### Setting the mean nearest-neighbour distance of GaIn3Se3S (P3m1) by varying the biaxial strain in the (0001) plane

At which biaxial strain in the (0001) plane does the mean nearest-neighbour distance of GaIn3Se3S (P3m1) reach 2.5606 Å, within 0.0020 Å? Runs with PBE+D3(BJ) in Quantum ESPRESSO answer this. The choice is limited to -2.4, -1.2, 0, +1.2 and +2.4 %, since calculations are possible at these settings and at no others.

The search begins at 0 %, with a result of 2.5819 Å.

It is known that stretching a crystal usually moves its atoms apart. Because the current value is too high, the next run used -2.4 % and obtained 2.5613 Å.

This is within the tolerance. The search is complete after two runs.